Control of band gap in Sr2ZrSnO6 (I4/m) by biaxial strain in the (110) plane

We seek the biaxial strain in the (110) plane for which the calculated band gap of Sr2ZrSnO6 (I4/m) equals 4.286 eV within 0.030 eV. All runs use PBEsol in GPAW. The admissible settings are -2, -1, 0, +1 and +2 %, and no values between them are computed.

A first calculation at 0 % gives 4.174 eV.

This is too low. One run does not show which direction to take, so a second run is made at +2 %, giving 3.893 eV.

A linear estimate gives about −0.8 %. The next run uses the nearest available setting, −1 %, and yields 4.291 eV.

This meets the target of 4.286 eV within the tolerance. The search is complete.